The Fermi velocity of ZrN (rock salt) is to be brought to 10.456 ×10⁵ m/s, within 0.008 ×10⁵ m/s, by choice of the biaxial strain in the (001) plane. Runs at several settings are calculated with PBEsol in Quantum ESPRESSO 7.5. Runs may be carried out at -3, -2, -1 and 0 %, and at no other settings.

A starting run at 0 % yields 10.389 ×10⁵ m/s.

Too low a value was returned by the first run, made at an extreme setting. This left settings on a single side, of which −2 % was taken next. It gave 10.477 ×10⁵ m/s.

With the target between the values at −2 % and 0 %, −1 % is chosen. This yields 10.437 ×10⁵ m/s.

The search ends without a setting inside the tolerance. Of the two neighbouring settings −2 % and −1 %, whose results enclose the target of 10.456 ×10⁵ m/s, the closer one is −1 %, at 10.437 ×10⁵ m/s. Linear interpolation between them places 10.456 ×10⁵ m/s at about −1.5 %.